### Finding the biaxial strain in the (0001) plane that gives Cd7HgTe2S6 (P3m1) the wanted volume per atom

The question for Cd7HgTe2S6 (P3m1) is which biaxial strain in the (0001) plane puts its volume per atom at 27.93 Å³, allowing 0.05 Å³ either way. We find out with MACE-MPA-0+D3(BJ) calculations in MACE 0.3.16. Only the settings -1, 0, +1 and +2 % were available for the calculations.

The first run, at 0 %, gives 27.65 Å³. The value so far is too low. Since stretching a crystal usually gives it more volume, the next setting should lie on the side that corrects this, so we try +2 %, which gives 28.26 Å³.

Drawing a straight line through the last two results, we expect the target at about +0.9 %. The nearest setting we can use is +1 %. It gives 27.95 Å³. With this result inside the tolerance, we can stop the search.